## Target minimum direct gap for NaF (rock salt): search over pressure

This search targets a minimum direct gap of 6.621 eV, within 0.040 eV, for NaF (rock salt), varying the pressure. All runs use PBE+D3 in PySCF. The crystal structures had been relaxed beforehand with r2SCAN. Runs can be performed at 0, 2, 4 and 8 GPa, and at no other setting.

The search starts at 4 GPa, with a result of 7.049 eV.
The value is too high. One run does not indicate the direction, so a second run follows at 0 GPa, giving 6.627 eV.
The result agrees with the target of 6.621 eV within the tolerance, so no further runs were made.